Here is a search problem. For GaInN2 (Cm), at which strain along [100] under uniaxial stress does the mean nearest-neighbour distance come to 2.018 Å within 0.001 Å? The runs use PBE in VASP 6.6.1. Keep in mind that results can be obtained for -1.6, -0.8, 0, +0.8 and +1.6 % only, so those are the settings we can check.

The first run, at 0 %, gives 2.024 Å. The value so far is too high. Since stretching a crystal usually moves its atoms apart, the next setting should be -0.8 %. It gives 2.021 Å.

A straight line through the last two runs reaches the target at about -1.60 %. The nearest available setting is -1.6 %, and it gives 2.018 Å. That is within the tolerance of the target, so no further runs are needed.